For CaS (rock salt), the share of Ca replaced by Mg was sought at which the longitudinal speed of sound equals 7.30 km/s to within 0.02 km/s, using UPET 0.3.1 with PET-OMAD-S. The runs are restricted to the settings 0, 25, 50, 75 and 100 %.

An initial calculation at 75 % resulted in 7.25 km/s.

As the result lies below the target and the trend is not yet known, a second point was calculated at 100 %, with the result 7.30 km/s. This is within the tolerance of the target, and the search was ended after two runs.